Goal: a density of states near the Fermi level of 0.61 states/eV per atom (tolerance 0.01 states/eV per atom) for TaVF (Cm), by adjusting the biaxial strain in the (001) plane. Method: PBEsol in SIESTA. The available settings are limited to 0, +1, +2 and +3 %, and I have no runs at any other value.

I began with a run at 0 %, which gave 0.55 states/eV per atom. Because the first result was too low at the extreme setting, only one side of the range is left to search. I took +2 % next and obtained 0.65 states/eV per atom. A straight line through the last two runs reaches the target at about +1.2 %. The nearest available setting is +1 %, which gave 0.61 states/eV per atom. The result lies within the tolerance of the target, so no further runs are needed.